Using the biaxial strain in the (111) plane to bring the density of states near the Fermi level of MnCoSn2 (Heusler) to a wanted value

Suppose we need MnCoSn2 (Heusler) with a density of states near the Fermi level of 0.750 states/eV per atom, within 0.040 states/eV per atom. Which biaxial strain in the (111) plane achieves this? Calculations with PBEsol in GPAW will tell. Calculations are available only at the following settings: -2.4, -1.6, -0.8 and 0 %.

A first calculation at -0.8 % returns 1.297 states/eV per atom.

So far the value is above the target. A second point at -2.4 % gives 0.769 states/eV per atom.

With this result inside the tolerance, the search ends after two runs.